The question here is which of 9 crystals that contain aluminium has a minimum direct gap of 2.598 eV, within 0.200 eV. The minimum direct gap is calculated with PBE0 in the unnamed plane-wave code, one candidate at a time. These calculations start from structures previously relaxed with PBEsol. Below we list the mean atomic mass of all candidates, which is already known.

```
candidate,structure,mean atomic mass (u)
AlGaIn4N6,P3m1,53.34
AlCuO2,P6_3/mmc,30.63
Sc2Al3GaN6,Cm,27.05
Al5GaAs6,Pmm2,54.51
YSc2Al3N6,Cm,28.65
Sc3Al2InN6,C2/m,32.31
LuYAl2O6,I-42m,41.38
Al2Ga2SiO8,C2/m,26.88
AlGa4Sb5,R3m,91.47
```

For crystals that contain aluminium, a higher mean atomic mass mostly goes with a smaller minimum direct gap, as earlier results show. We use this to choose among the candidates.

The search opens with Sc2Al3GaN6, whose minimum direct gap is 5.055 eV.

Being above the target, this points to a higher mean atomic mass, so we try Al5GaAs6 at 54.51 u. It yields 2.749 eV.

That settles the search: this crystal is the one that was looked for.